The task is to find the pressure at which the mean nearest-neighbour distance of ScInSi2O7 (C2) reaches 1.7006 Å, within 0.0020 Å, using PBEsol calculations in Quantum ESPRESSO. Only the settings 0, 3, 6 and 12 GPa were available for the runs.

Starting at 6 GPa, the calculation gives 1.7048 Å. With the value too high, the choice of the next setting follows from the fact that pressure usually brings the atoms closer together. It is 12 GPa, with a result of 1.6938 Å. None of the settings meets the tolerance. The results for 6 GPa and 12 GPa, which are neighbours, lie on either side of 1.7006 Å. Closest is 6 GPa with 1.7048 Å, and linear interpolation between the two places the target near 8.3 GPa.